My aim is a crystal among 12 crystals that contain oxygen with a Debye temperature of 326.4 K, give or take 20.0 K. I run PBE calculations in Quantum ESPRESSO 7.5 for one candidate after another.

Here is the mean atomic mass of every candidate, known in advance.

| candidate | mean atomic mass (u) |
|---|---|
| SiO2 (rutile) | 20.03 |
| CsRbNa4B2O6 (Pmm2) | 30.57 |
| La2O3 (P-3m1) | 65.16 |
| TiO2 (P4_2/mnm) | 26.62 |
| YAlO3 (P3m1) | 32.78 |
| TiSnPb2O6 (P4mm) | 67.70 |
| LaScAlBiO6 (R3) | 51.58 |
| SrPbO3 (cubic perovskite) | 68.56 |
| Sc2CdO4 (spinel) | 38.05 |
| AlInO3 (R3m) | 37.96 |
| Sr2CaMoO6 (Fm-3m) | 40.73 |
| MgGeO3 (R32) | 28.99 |

Earlier results for crystals that contain oxygen indicate that the Debye temperature tends to be lower when the mean atomic mass is higher, so I chose candidates with this in mind.

1. The first candidate is AlInO3, with a Debye temperature of 582.5 K.
2. The value is above the target. I therefore chose LaScAlBiO6, with its higher mean atomic mass of 51.58 u, and got 399.2 K.
3. Above target, so the next candidate is La2O3, with a higher mean atomic mass of 65.16 u. It gives 312.0 K.

This is the crystal I was looking for, so the search ends after three runs.